Calculations with PBEsol in VASP are carried out at several settings of pressure in order to determine where the density of Na2HgO2 (I4/mmm) reaches 5.995 g/cm³, within 0.040 g/cm³. Calculations are available only at the following settings: 0, 2.5, 5 and 7.5 GPa.

A first calculation is carried out at 5 GPa. It gives 6.558 g/cm³. With the value too high, the relation that pressure raises the density determines the side on which to continue. The run at 2.5 GPa returns 6.302 g/cm³. From the last two points, a linear estimate puts the target at roughly −0.5 GPa. Using 0 GPa, the nearest available setting, the calculation gives 5.996 g/cm³. This is sufficiently close to 5.995 g/cm³, and the search concludes at this point.

A complete record of the runs described above, in the order of execution, is given below.

| pressure (GPa) | density (g/cm³) |
|---|---|
| 5 | 6.558 |
| 2.5 | 6.302 |
| 0 | 5.996 |